The question here is at which thickness of a film with (11-20) faces the mean nearest-neighbour distance of ZnBe3Te2S2 (R3m) reaches 2.1730 Å, within 0.0020 Å. We answer it with PET-OMat-S+D3(BJ) calculations in UPET. The calculations are restricted to the following settings: 3.8, 5.8, 7.7 and 9.6 Å.

Starting at 9.6 Å, we obtain 2.2048 Å. With the first run at the extreme setting and its value too high, there is no room to move outward. The search proceeds with 5.8 Å and obtains 2.1934 Å. Going further in the same direction, to 3.8 Å, gives 2.1720 Å. The search is therefore complete after three runs.